We want to find the strain along [100] under uniaxial stress at which Ga3In2Sb5 (Imm2) has a mean nearest-neighbour distance of 2.6841 Å, to within 0.0005 Å. The calculations are done with r2SCAN in VASP. The runs can only be carried out at the following settings: -3.6, -2.4, -1.2 and 0 %.

The first run, at 0 %, gives 2.6887 Å.

Known from physics: stretching a crystal usually moves its atoms apart. With the current value too high, the search moves to -1.2 % and obtains 2.6865 Å.

A straight line through the two latest points gives about -2.5 %. We run the nearest available setting, -2.4 %, and get 2.6844 Å.

Since this value is within the tolerance, we stop here, after three runs.

For reference, all runs are collected in the following table in the order they were carried out.

| strain (%) | mean nearest-neighbour distance (Å) |
|---|---|
| 0 | 2.6887 |
| -1.2 | 2.6865 |
| -2.4 | 2.6844 |